### Dependence of the density of Sb2TeS2 (I4/mmm) on pressure

At which pressure does the density of Sb2TeS2 (I4/mmm) come to 5.892 g/cm³, within a tolerance of 0.010 g/cm³? This is established through calculations with SevenNet-0 using SevenNet 0.13.0. Only the settings 0, 1, 2 and 3 GPa are accessible to calculation.

The first run, at 0 GPa, gives 5.706 g/cm³. The result so far is too low. The relation that pressure raises the density determines the side on which the search continues, and the calculation at 1 GPa yields 5.803 g/cm³. The last two runs, joined by a straight line, indicate the target at roughly 1.9 GPa. The closest setting that can be used is 2 GPa, where the result is 5.896 g/cm³. The value falls within the accepted tolerance, which brings the search to an end after three runs.